Question: at which biaxial strain in the (0001) plane does Mg3Zn2CdO6 (P3m1) reach a strain normal to the plane of −2.2 %, to within 0.2 %? The answer comes from SevenNet-l3i5 calculations run in SevenNet 0.13.0. We only have calculations at -2, -1, +1 and +2 %, so those are the settings to choose from.

At −2 %, the first result is 2.0 %. The value so far is too high. Since a crystal that is stretched in a plane usually gets thinner across it, the next setting to try is +1 %, which gives −1.1 %. Going by a straight line through the last two runs, the target should be at about +2.1 %. Running at the nearest setting, +2 %, gives −2.3 %. It is within the tolerance, so the search is done after three runs.